### Adjusting the share of Sb replaced by As to obtain a target density for AlGaIn2Sb4 (Cm)

Calculations with PBE in VASP were used to establish the share of Sb replaced by As at which AlGaIn2Sb4 (Cm) attained a density of 5.05 g/cm³, with a tolerance of 0.01 g/cm³. The grid of settings comprised 0, 25, 50, 75 and 100 % only.

The first run, at 0 %, gave 5.08 g/cm³. The starting run was made at the end of the available range, and its value was too high. Only settings on one side were left, and 25 % was tried next. It gave 5.05 g/cm³. The value was within the tolerance, and the search was complete after two runs.